I looked for a minimum direct gap of 8.93 eV, within 0.10 eV, among 13 crystals that contain oxygen. Each candidate was calculated in turn, using G0W0@PBE in VASP. All crystal structures come from an earlier relaxation with HSE06.

Each candidate's mean atomic mass was already available:

\begin{tabular}{lr}
\hline
candidate & mean atomic mass (u) \\
\hline
BaTi2PbO6 (Pmm2) & 54 \\
Li2LaAlO4 (C2/m) & 30 \\
BaSrTi2O6 (Pmm2) & 42 \\
ScAgO2 (R-3m) & 46 \\
Cd4SiGeO8 (P2/m) & 48 \\
LaAlCu2O4 (C2/m) & 45 \\
SiO2 (I-42d) & 20 \\
Ba2TiSnO6 (Fm-3m) & 54 \\
LiScO2 (R-3m) & 21 \\
CuScO2 (R-3m) & 35 \\
LaAlAu2O4 (C2/m) & 78 \\
NaScO2 (R-3m) & 25 \\
LaAlAg2O4 (C2/m) & 56 \\
\hline
\end{tabular}

For crystals that contain oxygen, earlier results show a clear trend. A higher mean atomic mass usually means a smaller minimum direct gap. So I picked candidates with that in mind. The first candidate was ScAgO2. Its minimum direct gap came out at 4.07 eV. That falls short. A crystal with a lower mean atomic mass should help, so I ran SiO2, whose mean atomic mass is 20 u. It gave 8.94 eV. That matches 8.93 eV within the tolerance. This is the one. It took two runs.